**Picking a candidate from crystals that contain aluminium by maximum zone-centre phonon frequency without LO shift**

Among 12 crystals that contain aluminium, we want one whose maximum zone-centre phonon frequency without LO shift is 793.2 cm⁻¹, within 20.0 cm⁻¹. The maximum zone-centre phonon frequency without LO shift is calculated for each candidate in turn, with MACE-MPA-0+D3(BJ) in MACE. Each candidate's mean atomic mass is known beforehand and is listed here.

```
candidate   structure  mean atomic mass (u)
Li2LaAlO4        C2/m                  30.5
ZnAl4As4Se        R3m                  55.2
LiNbAlSbO6         Pm                  34.5
LaLuAl2O6         R32                  46.4
AlIn7As2P6         Pm                  72.9
NbAlSi2O8       I-4m2                  25.3
SrHfAl2O6         R32                  41.6
LuAl2CNO         R-3m                  45.2
AlInO3            R3c                  38.0
Al2SiGeO7          Cm                  24.2
LuYAl2O6        P-3m1                  41.4
YTiAl2O6         Imm2                  28.7
```

Among crystals that contain aluminium, those with a higher mean atomic mass mostly have a lower maximum zone-centre phonon frequency without LO shift, judging by earlier results. That shapes which candidate we try. The first candidate is LuAl2CNO, and its maximum zone-centre phonon frequency without LO shift comes out at 742.8 cm⁻¹. We fell short, so the next pick has a lower mean atomic mass. That is SrHfAl2O6, with 41.6 u, giving 799.0 cm⁻¹. That matches the target of 793.2 cm⁻¹, and the search ends with this crystal.